Among 9 crystals with the cubic Laves structure, which one has a maximum atomic spin moment of 1.091 μB? The tolerance is 0.060 μB. Candidates are calculated one after another with PBE in CP2K 2026.2. All calculations start from structures that PBEsol had already relaxed.

Earlier calculations give the density of states near the Fermi level for every candidate. The following table lists them.

| candidate | DOS within 0.2 eV of the Fermi level (states/eV per atom) |
|---|---|
| MgRu2 | 1.301 |
| LuCo2 | 1.034 |
| HfFe2 | 0.632 |
| ScFe2 | 0.723 |
| YFe2 | 1.050 |
| ZrFe2 | 0.694 |
| TaCo2 | 1.332 |
| LuFe2 | 0.880 |
| LuMn2 | 1.362 |

The choice of candidates follows a trend seen in earlier results for crystals with the cubic Laves structure. In these, a higher density of states near the Fermi level usually comes with a smaller maximum atomic spin moment.

We start with HfFe2. The calculation gives 1.920 μB. This is too high. A crystal with a higher density of states near the Fermi level is next: LuCo2, with 1.034 states/eV per atom. It gives 1.118 μB. This matches the target of 1.091 μB within the tolerance. It is the crystal that was sought.